A survey of crystals with the wurtzite structure for a prescribed band gap

The aim here is to identify, among 9 crystals with the wurtzite structure, a crystal whose band gap equals 1.128 eV within 0.100 eV. Candidates are calculated one after another with TPSS in Quantum ESPRESSO 7.5. The structures used here are those obtained from a previous relaxation with r2SCAN. The table below gives the mean atomic mass of every candidate, which is known in advance.

| candidate | mean atomic mass (u) |
|---|---|
| LiF | 12.97 |
| CdS | 72.23 |
| SiC | 20.05 |
| BP | 20.89 |
| CdO | 64.20 |
| NbN | 53.46 |
| PdO | 61.21 |
| ZnO | 40.69 |
| MgO | 20.15 |

In earlier results for crystals with the wurtzite structure, the mean atomic mass and the band gap mostly move in opposite directions, those with a higher mean atomic mass having a smaller band gap. This serves as a guide to the choice.

1. SiC is calculated first and gives 2.369 eV.
2. The result lies above the target. A candidate with a higher mean atomic mass is therefore selected, namely BP, at 20.89 u, and its calculation yields 1.114 eV.

BP meets the target with 1.114 eV.